Which pressure gives ScZnTlC2 (P-4m2) a lattice parameter a of 3.7523 Å, within 0.0100 Å? To find out, we calculate the lattice parameter a with RPBE in VASP at several settings. The choice is restricted to 0, 5, 10, 15 and 20 GPa, since these are the only settings at which a run can be made.

At 0 GPa, the starting point, the result is 4.0052 Å. So far the value is too high. Physics gives a clear hint here: pressure usually shortens the lattice parameters. Following that hint, we move to 5 GPa and obtain 3.8839 Å. By a straight-line estimate from the two latest runs, we need about 10.4 GPa. The closest setting is 10 GPa, which gives 3.8107 Å. A linear estimate from the last two runs puts the target near 14.0 GPa. The nearest setting we can use is 15 GPa, and it gives 3.7555 Å. This is within the tolerance, and the search ends here after four runs.